## Setting the strain normal to the plane of HfC (R3m) by adjusting the biaxial strain in the (11-20) plane

I ask at which biaxial strain in the (11-20) plane the strain normal to the plane of HfC (R3m) reaches 2.71 %, within 0.40 %, and answer this with PBEsol calculations in the unnamed plane-wave code. The settings available to me were -2.4, -1.2, +1.2 and +2.4 %, and I have no results in between.

At -2.4 %, the first calculation yields 3.75 %. At this point my result was too high. It is known that a crystal that is stretched in a plane usually gets thinner across it, so the next setting I chose was +1.2 %, and it yielded -1.42 %. A straight line through the last two runs reaches the target at about -1.7 %. The nearest available setting is -1.2 %, which gives 1.73 %. The search ended without a match. Between the adjacent settings -2.4 % and -1.2 %, the result passes through 2.71 %, but neither run falls within the tolerance. Of the two, -1.2 % comes closest with 1.73 %. Interpolating linearly, I estimate that the target corresponds to about -1.8 %.

The runs are summarized below in the order in which they were made.

```
strain (%)	normal strain (%)
-2.4	3.75
1.2	-1.42
-1.2	1.73
```